**The effective hole mass of crystals that contain chlorine: a search for a set value**

Which of 10 crystals that contain chlorine has an effective hole mass of 0.59 mₑ, within 0.04 mₑ? We calculate the effective hole mass for one candidate at a time, with optB88-vdW in SIESTA 5.4.2. The minimum direct gap of every candidate is known from earlier calculations. Here they are.

<table>
<tr><th>candidate</th><th>structure</th><th>minimum direct gap (eV)</th></tr>
<tr><td>CaCl2</td><td>fluorite</td><td>5.10</td></tr>
<tr><td>K2BrCl</td><td>C2/m</td><td>4.62</td></tr>
<tr><td>PbCl2</td><td>fluorite</td><td>3.72</td></tr>
<tr><td>Ca2ZnCl6</td><td>C2/m</td><td>4.40</td></tr>
<tr><td>ZrGeCl6</td><td>P-31m</td><td>2.55</td></tr>
<tr><td>HfNCl</td><td>R-3m</td><td>2.50</td></tr>
<tr><td>ZrSnCl6</td><td>P-31m</td><td>2.46</td></tr>
<tr><td>CsGeI2Cl</td><td>Pmm2</td><td>0.79</td></tr>
<tr><td>LiCl</td><td>rock salt</td><td>6.43</td></tr>
<tr><td>Ca2H2BrCl</td><td>P4mm</td><td>4.10</td></tr>
</table>

Among crystals that contain chlorine, a larger minimum direct gap mostly goes with a larger effective hole mass. Earlier results show this. It guides our choice.

We begin with PbCl2 and obtain 1.48 mₑ. The value is above the target. Next comes CsGeI2Cl, whose minimum direct gap is smaller at 0.79 eV. The result is 0.11 mₑ. A linear estimate through the two most recent results gives a minimum direct gap of about 1.82 eV. Of the candidates still available, ZrSnCl6 lies nearest at 2.46 eV, and its result is 0.74 mₑ. The search ends here without a match. From the results so far and the rule behind the search, the wanted crystal should have a minimum direct gap between 0.79 eV and 2.46 eV. No untried candidate falls in that range. The closest result was that of ZrSnCl6, at 0.74 mₑ.